Target for this search: a longitudinal speed of sound of 4.758 km/s, within 0.100 km/s, among 17 crystals of two elements. Candidates are calculated in turn with revPBE in SIESTA. Each candidate's mean nearest-neighbour distance, taken from earlier calculations, appears in the following table.

\begin{tabular}{lrr}
\hline
candidate & structure & mean nearest-neighbour distance (Å) \\
\hline
Pd3Pt & Cu3Au type & 2.800 \\
LaHg & CsCl type & 3.383 \\
SiGe & zinc blende & 2.458 \\
TiC & rock salt & 2.178 \\
NbRh3 & Cu3Au type & 2.765 \\
FeMo & CsCl type & 2.628 \\
NbIr3 & Cu3Au type & 2.781 \\
FePd3 & Cu3Au type & 2.766 \\
CdPd & WC type & 2.857 \\
TiRu & CsCl type & 2.685 \\
HgO & wurtzite & 2.291 \\
CdAg & WC type & 3.009 \\
LiHg & CsCl type & 2.855 \\
HfRu & CsCl type & 2.826 \\
GaAs & zinc blende & 2.531 \\
InPt3 & Cu3Au type & 2.884 \\
AlRu & CsCl type & 2.610 \\
\hline
\end{tabular}

For crystals of two elements, earlier results indicate that longitudinal speed of sound mostly falls where mean nearest-neighbour distance is larger. The search uses this to pick candidates.

For the first candidate, LiHg, the longitudinal speed of sound comes out at 2.797 km/s. The value lies below the target. A candidate with a smaller mean nearest-neighbour distance is needed. GaAs, at 2.531 Å, gives 4.787 km/s. With this result the crystal that was looked for has been found.